The biaxial strain in the (11-20) plane at which Ti3Co7Mo3 (R3m) reaches a set in-plane stress

Runs with PBEsol in VASP 6.6.1 are used to find the biaxial strain in the (11-20) plane at which Ti3Co7Mo3 (R3m) reaches an in-plane stress of -3.9 GPa. A deviation of up to 0.7 GPa is accepted. Calculations are available only at -1.5, -0.75, +0.75 and +1.5 %.

The first run is at +1.5 %. It gives 6.6 GPa. A result that is too high calls for a change of setting. The change is chosen because more stretching needs more tensile stress. +0.75 % is taken next. It yields 3.4 GPa. By a straight line through the last two results, the target lies at about -0.96 %. Of the available settings, -0.75 % is nearest. It yields -3.6 GPa. This is within the tolerance. The search ends here.